Tuning the volume per atom of Sc7InN8 (C2/m) through the strain along [010] under uniaxial stress

This search looks for the strain along [010] under uniaxial stress that gives Sc7InN8 (C2/m) a volume per atom of 11.77 Å³, within 0.01 Å³. Each run is a calculation with PBE in VASP 6.6.1. The calculations could be run only at 0, +0.75, +1.5 and +2.25 %.

A first run at 0 % returns 11.73 Å³. So far the value is too low. Physics tells us that stretching a crystal usually gives it more volume. That points the search toward +1.5 %. The run there gives 11.82 Å³. By a linear estimate, the target lies near +0.67 %. The next run uses the closest setting, +0.75 %. It returns 11.77 Å³. This result is close enough to the target of 11.77 Å³. The search is over after three runs.